# Screening films that contain germanium by surface energy

Which of these 12 films that contain germanium has a surface energy of 0.52 J/m², within 0.07 J/m²? We find out by calculating one candidate after another with LDA in SIESTA 5.4.2.

Known mean nearest-neighbour distances of the candidates, from earlier calculations:

```json
[
  {"candidate": "TiNiGe2(010)", "crystal structure": "Pmn2_1", "film": "11.5 Å", "mean nearest-neighbour distance (Å)": 2.44},
  {"candidate": "Co2SiGe(001)", "crystal structure": "P2_1", "film": "9.0 Å", "mean nearest-neighbour distance (Å)": 2.26},
  {"candidate": "GeSnO4(100)", "crystal structure": "Cmmm", "film": "9.8 Å", "mean nearest-neighbour distance (Å)": 1.91},
  {"candidate": "GeO2(0001)", "crystal structure": "P3_121", "film": "11.2 Å", "mean nearest-neighbour distance (Å)": 1.76},
  {"candidate": "NiPtSiGe(010)", "crystal structure": "Pmc2_1", "film": "11.8 Å", "mean nearest-neighbour distance (Å)": 2.32},
  {"candidate": "GeSnSb2(110)", "crystal structure": "I-42d", "film": "5.7 Å", "mean nearest-neighbour distance (Å)": 2.74},
  {"candidate": "TiSiGe(100)", "crystal structure": "Fdd2", "film": "3.7 Å", "mean nearest-neighbour distance (Å)": 2.48},
  {"candidate": "Cu2GeSe3(010)", "crystal structure": "Imm2", "film": "11.9 Å", "mean nearest-neighbour distance (Å)": 2.34},
  {"candidate": "MgGeAs2(110)", "crystal structure": "I-42d", "film": "10.6 Å", "mean nearest-neighbour distance (Å)": 2.45},
  {"candidate": "CrGeTe2(001)", "crystal structure": "Pnnm", "film": "8.1 Å", "mean nearest-neighbour distance (Å)": 2.72},
  {"candidate": "GeTe(11-20)", "crystal structure": "R3m", "film": "8.4 Å", "mean nearest-neighbour distance (Å)": 2.79},
  {"candidate": "GeSnTeSe(11-20)", "crystal structure": "R3m", "film": "4.2 Å", "mean nearest-neighbour distance (Å)": 2.68}
]
```

Among films that contain germanium, a larger mean nearest-neighbour distance has mostly gone with a lower surface energy in earlier results, so the search uses that.

Starting with GeO2(0001), we get a surface energy of 1.21 J/m². Too high, so we go to a larger mean nearest-neighbour distance: GeSnO4(100) (1.91 Å), which gives 1.52 J/m². The rule of thumb fails for GeSnO4(100): its result moves away from the target. The mean nearest-neighbour distance is not the whole story, and we keep going. Since that is too high, we pick a crystal with a larger mean nearest-neighbour distance, namely Cu2GeSe3(010) at 2.34 Å. It gives 0.54 J/m². So this is the crystal we were looking for.